Among 10 crystals with the cubic perovskite structure, the aim is one with a bulk modulus of 10.6 GPa, within 2.0 GPa. Candidates are calculated one after another with PET-OMat-S in UPET 0.3.1. Below is the formation energy of each candidate, taken from earlier calculations.

<table>
<tr><th>candidate</th><th>formation energy (eV/atom)</th></tr>
<tr><td>KNbH3</td><td>0.1392</td></tr>
<tr><td>FeBiTe3</td><td>0.2771</td></tr>
<tr><td>CsBaI3</td><td>-1.7706</td></tr>
<tr><td>SrCuH3</td><td>-0.3202</td></tr>
<tr><td>CsPbI3</td><td>-1.1368</td></tr>
<tr><td>CsHgCl3</td><td>-1.3356</td></tr>
<tr><td>SrAuH3</td><td>-0.3083</td></tr>
<tr><td>RbGeBr3</td><td>-1.1964</td></tr>
<tr><td>KTiH3</td><td>-0.0697</td></tr>
<tr><td>PrFeS3</td><td>-0.9376</td></tr>
</table>

Earlier results for crystals with the cubic perovskite structure point to a rule that holds for most of them: a higher formation energy goes with a higher bulk modulus. The candidates were picked on that basis. For SrCuH3, the first candidate, the result is 65.8 GPa. Above the target. CsHgCl3 has a lower formation energy, -1.3356 eV/atom, and gives 27.2 GPa. The value is too high, so a lower formation energy is needed. CsBaI3, at -1.7706 eV/atom, gives 10.8 GPa. This is the crystal I was looking for, so the search ends here.